For BaTiO3 (Amm2), the strain normal to the plane depends on biaxial strain in the (100) plane. The aim is a value of −0.77 %, within 0.20 %. The calculations are done with PBE in Quantum ESPRESSO 7.5. The settings at which a calculation may be performed are restricted to -2.4, -1.2, +1.2 and +2.4 %.

A first calculation at +2.4 % gives −1.65 %. So far the result was too low. It is known that a crystal that is stretched in a plane usually gets thinner across it. That pointed to +1.2 % as the next setting. The run gave −0.82 %. The target is met within the tolerance. That ends the search after two runs.